## Finding a crystal with a given maximum gap near the Fermi level among point defects in crystals that contain silicon

Which of 10 point defects in crystals that contain silicon has a maximum gap near the Fermi level of 0.29 eV, within 0.06 eV? I calculate the maximum gap near the Fermi level with r2SCAN in GPAW 26.7.0, one candidate at a time. I list below the known distance to the site's neighbours of the candidates, as obtained in earlier calculations.

```
candidate  crystal structure                      defect  mean distance to neighbours (Å)
SiGe3O8                 P2/m                     12.5% F                             2.21
Si3Ge                   P3m1                      25% As                             2.44
SiGe2Sn                I-42d  As-doped, cell of 32 atoms                             2.58
SiGe2                   P3m1                    8.33% Ga                             2.44
SiGe5N8                   Pm  Bi-doped, cell of 28 atoms                             2.13
Si4Ge                     Cm  Al-doped, cell of 30 atoms                             2.44
SiGe4                   C2/m                    16.7% As                             2.50
Ge2SiN4               P2_1/m                     6.25% O                             1.90
SiGe2SnO8               C2/m                    12.5% Cl                             2.48
Si5GeN8                   Cc  Ce-doped, cell of 28 atoms                             2.17
```

The choice follows what earlier results show for point defects in crystals that contain silicon, namely that the maximum gap near the Fermi level tends to fall as the distance to the site's neighbours rises.

First I calculate SiGe3O8 with 12.5% F and get 1.03 eV. Too high, so I move to a larger distance to the site's neighbours and pick Si3Ge with 25% As (2.44 Å). The result is 0.32 eV. This is the crystal I was looking for, so the search ends here.